The aim was to find which of 17 crystals that contain phosphorus had a bulk modulus of 125 GPa, within 3 GPa. The bulk modulus was calculated with PET-OMat-S in UPET 0.3.1, one candidate at a time.

The volume per atom of each candidate was known from earlier calculations and is listed in the table below.

| candidate | volume per atom (Å³) |
|---|---|
| Al5GaAsPN4 (P3) | 14.04 |
| Cu3PS3 (R3c) | 17.71 |
| Al3In5Sb6AsP (Pm) | 31.68 |
| In3SbP2 (P3m1) | 29.60 |
| GaP (wurtzite) | 20.91 |
| Ti2SnP (P6_3/mmc) | 18.13 |
| AlGaIn3As4P (Cm) | 26.43 |
| AlBPN (P3m1) | 11.65 |
| AlGaAuP3 (P3m1) | 21.12 |
| Mg3PH3 (Pm-3m) | 16.02 |
| ScMnNi2P2 (Pmc2_1) | 12.92 |
| Li2AgP (P6_3/mmc) | 15.64 |
| In5SbAs3P (R3m) | 30.32 |
| AlGa3SbAs2P (Pm) | 24.39 |
| Ni2PCl (P-4m2) | 15.70 |
| Zr4As5P3 (Pm) | 18.38 |
| Cd4P6ICl (C2) | 24.12 |

Since earlier results for crystals that contain phosphorus had mostly paired a larger volume per atom with a lower bulk modulus, this relation was used to pick the next candidate.

Cu3PS3 was calculated first and gave 46 GPa. The value lay below the target. AlBPN, with a smaller volume per atom of 11.65 Å³, was calculated next and gave 155 GPa. Following a straight line through the two latest results, the target lay at a volume per atom of about 13.32 Å³. ScMnNi2P2, at 12.92 Å³, was the nearest of those left and gave 124 GPa. The result matched the target of 125 GPa within the tolerance, so this crystal was the one sought.